Here we look for a biaxial strain in the (0001) plane that brings the strain normal to the plane of SiGe2Sn (P3m1) to 0.638 %. The tolerance is 0.070 %. The runs use PBE in GPAW 26.7.0. Only a fixed set of settings can be run: -1.6, -0.8, +0.8 and +1.6 %.

The first run, at −0.8 %, gives 0.312 %. With the value too low, we look to what we know: a crystal that is stretched in a plane usually gets thinner across it. This points to −1.6 %, which gives 0.647 %.

That falls within the tolerance. We are done after two runs. Between the runs, interpolation gives about −1.579 % for exactly 0.638 %.